## Finding the biaxial strain in the (0001) plane at which Zr2PtS6 (P-31m) has the density we want

Which biaxial strain in the (0001) plane brings the density of Zr2PtS6 (P-31m) to 4.787 g/cm³? We accept anything within 0.009 g/cm³. To find out, we run HSE06+D3 in VASP 6.6.1. There are runs at -1, 0, +1 and +2 %. Those are the only settings we can use.

First try: 0 %. That gives 4.733 g/cm³.

Right now we are too low. From physics, stretching a crystal usually lowers its density. So the next run should use -1 %. That run gives 4.791 g/cm³.

This meets the target 4.787 g/cm³ within the tolerance. No more runs are needed.